Among 8 crystals that contain magnesium, the aim was to find one whose minimum optical phonon frequency is 192 cm⁻¹, give or take 3 cm⁻¹. Each candidate was calculated in turn with SevenNet-0+D3(BJ), using SevenNet. Earlier calculations already give us the bulk modulus for every candidate, listed here:

```json
[
  {"candidate": "MgZnF4", "structure": "P-42_1m", "bulk modulus (GPa)": 99},
  {"candidate": "MgZnIn4O8", "structure": "F-43m", "bulk modulus (GPa)": 138},
  {"candidate": "MgZnCd2Se4", "structure": "P3m1", "bulk modulus (GPa)": 50},
  {"candidate": "MgNb2O6", "structure": "P2/c", "bulk modulus (GPa)": 91},
  {"candidate": "MgZnAl4O8", "structure": "F-43m", "bulk modulus (GPa)": 189},
  {"candidate": "MgZnSn2O6", "structure": "R3", "bulk modulus (GPa)": 152},
  {"candidate": "K2BaMgP2O8", "structure": "P-3m1", "bulk modulus (GPa)": 81},
  {"candidate": "MgZnGa4O8", "structure": "F-43m", "bulk modulus (GPa)": 171}
]
```

Earlier results for crystals that contain magnesium show that those with a higher bulk modulus mostly have a higher minimum optical phonon frequency, and I used that to guide the choice. For K2BaMgP2O8, the first candidate, the minimum optical phonon frequency came out as 61 cm⁻¹. Too low, so I moved to a crystal with a higher bulk modulus, namely MgZnAl4O8 (189 GPa), which gave 192 cm⁻¹. This crystal fits the target, so no further candidates needed checking.